Sought: the biaxial strain in the (001) plane that brings the volume per atom of Al4As3P (Pmm2) to 22.150 Å³, within 0.020 Å³. Each run uses PET-MAD-S 1.6+D3(BJ) in UPET. The available settings are 0, +0.75, +1.5 and +2.25 %. No other setting can be run.

A first run at 0 % yields 21.980 Å³.

It is known that stretching a crystal usually gives it more volume. Because the current value is too low, the next run used +0.75 % and obtained 22.145 Å³.

Since the result is within the tolerance, the search ends.